**Search among crystals that contain gallium for a given effective electron mass**

Task: find, among 10 crystals that contain gallium, a crystal whose effective electron mass is 0.084 mₑ (tolerance 0.010 mₑ). Method: PBE, program: VASP, one candidate per run. The crystal structures had been relaxed with PBEsol beforehand. Previous calculations provide the minimum direct gap of all candidates. They are collected in the following table.

```
candidate   structure  minimum direct gap (eV)
BaGa2Si2O8        P-3                     4.37
GaAlN2            R3m                     2.69
Sc2GaN3         P-3m1                     2.00
Sc3AlGaN5          Cm                     1.40
YAlGa2N4           Pm                     1.85
AlGa7As5P3         Cm                     0.97
Sc4GaN5          C2/m                     1.28
AlGaIn2S6          R3                     1.22
Ga5InN6            R3                     1.40
AlGaIn2O6          R3                     2.40
```

Within crystals that contain gallium, earlier results show that candidates with a larger minimum direct gap mostly have a larger effective electron mass. The next candidate is chosen accordingly.

First candidate: Sc3AlGaN5, with 0.360 mₑ. Too high. Next is a crystal with a smaller minimum direct gap, namely AlGa7As5P3 (0.97 eV), which gives 0.084 mₑ. The result is within the tolerance, so this is the crystal that was looked for.